This entry tracks a search over biaxial strain in the (0001) plane for MoTeSe (P6_3mc). The target is a strain normal to the plane of 0.36 % within 0.07 %, and each run uses PBE+D3(BJ) in VASP 6.6.1. Of all possible settings, only -1.6, -0.8, +0.8 and +1.6 % can be used in a run.

The search starts at -1.6 %, which gives 0.71 %. With the value too high and the fact that a crystal that is stretched in a plane usually gets thinner across it, -0.8 % is the next setting to run. It yields 0.35 %. -0.8 % gives 0.35 %, which meets the target of 0.36 %. That ends the search, after two runs. Exactly 0.36 % would correspond to about -0.822 %, interpolated between runs.